The aim here is to find the pressure for which BePb4Se4S (I4mm) has a mean nearest-neighbour distance of 2.6300 Å, to within 0.0006 Å. Calculations were carried out with Quantum ESPRESSO 7.5 at the rev-vdW-DF2 level. Runs are available at 0, 1.5, 3 and 4.5 GPa and at no other settings.

The first run, at 0 GPa, gives 2.6311 Å.

Because pressure usually brings the atoms closer together, a result that is too high points towards 1.5 GPa. The calculation at that setting gives 2.6296 Å.

This lies within the tolerance, and the search ends here.